**Screening films that contain platinum for a given work function**

We have 12 films that contain platinum and want one with a work function of 4.586 eV, give or take 0.040 eV. The work function is calculated with PBEsol, using GPAW 26.7.0, for one crystal at a time. Earlier calculations provide the mean nearest-neighbour distance for all candidates, listed here.

```
candidate,crystal structure,film,mean nearest-neighbour distance (Å)
PtGe2(001),Pnnm,11.7 Å,2.462
In2Pt(111),–,"15 Å, In at the surface",2.749
Cu3AgPt2(010),Amm2,5.5 Å,2.597
PtSi(100),Pnma,11.2 Å,2.396
ScHfPt3Si2(010),–,"9 Å, Hf at the surface",2.544
Ga2InPt2(0001),–,"10 Å, In at the surface",2.581
Ga2Pt(110),antifluorite,8.4 Å,2.529
Pt3Se4S2(010),C2/m,22.2 Å,2.419
Al2Pt(110),antifluorite,10.4 Å,2.516
Ni3Pt(110),P4/mmm,3.7 Å,2.370
AlIn3Pt2(111),–,"15 Å, Al at the surface",2.705
CoNi2PtSi4(001),P2_1/m,7.7 Å,2.306
```

Among films that contain platinum, a larger mean nearest-neighbour distance has mostly gone with a smaller work function in earlier results. This tells us where to look first.

We begin with PtGe2(001), which gives 4.632 eV. Since we are above the target, we move to a larger mean nearest-neighbour distance. The candidate is Al2Pt(110) (2.516 Å), and it gives 4.583 eV. This crystal meets the target of 4.586 eV within the tolerance, so it is the one we were looking for. The search took two runs.